Lattice parameter c of InGeBiTe4 (I-4m2) as a function of pressure

At which pressure does the lattice parameter c of InGeBiTe4 (I-4m2) come to 11.417 Å, within 0.030 Å? Calculations with MACE-MPA-0 in MACE 0.3.16 are used to answer this. Results can be obtained for 0, 2, 4, 6 and 8 GPa, and for no setting in between or beyond.

The first run, at 0 GPa, gives 12.031 Å. The next run uses 4 GPa and gives 11.658 Å. It was chosen because the value so far is too high and pressure usually shortens the lattice parameters. A linear estimate based on the last two runs gives roughly 6.6 GPa. The next run uses 6 GPa, nearest to that, and yields 11.522 Å. The linear estimate from the last two runs is about 7.5 GPa. The closest setting that can be run is 8 GPa, and it gives 11.412 Å. The result lies close enough to the target of 11.417 Å, so no further run is needed.